This search asks which strain along [100] under uniaxial stress gives Ta2O5 (Pmmn) a mean nearest-neighbour distance of 1.9367 Å, within 0.0004 Å. The calculations are done with PBEsol in VASP. Runs can be done at -1, -0.5, 0, +0.5 and +1 %, but not at any setting in between or beyond.

The search begins at 0 %, with a result of 1.9323 Å. Physics helps here: stretching a crystal usually moves its atoms apart. As the current value is too low, we move to +1 %. The result is 1.9364 Å. That meets the target of 1.9367 Å. The search is complete after two runs.